Volume per atom of Ge3SnSe2S2 (Imm2) as a function of pressure

Here the volume per atom of Ge3SnSe2S2 (Imm2) should come out at 22.8 Å³, within 0.1 Å³. The unknown is the pressure. We search for it with PBE runs in VASP 6.6.1. Calculations can be run at 0, 0.5, 1 and 2 GPa, and at no other setting.

The first run is at 0 GPa. It gives 24.1 Å³.

So far the value is too high. Since pressure lowers the volume per atom, the search moves to 1 GPa. The result is 22.8 Å³.

This meets the target of 22.8 Å³. We stop here.